The share of Si replaced by Al at which the density of states near the Fermi level of ZrTiSi2Ge2 (C2) attains 0.37 states/eV per atom, within 0.01 states/eV per atom, was located by means of PBEsol calculations in the unnamed plane-wave code. Runs are available at 0, 8.33, 12.5 and 25 % and at no other settings.

The search started at 12.5 %, where the value obtained was 0.39 states/eV per atom. With the value too high and only one run available, the direction was uncertain, so a second calculation was carried out at 25 %. It gave 0.44 states/eV per atom. The last two results, joined by a straight line, point to about 7.5 %. A calculation at the nearest available setting, 8.33 %, gave 0.37 states/eV per atom. With this value inside the tolerance, the search was concluded.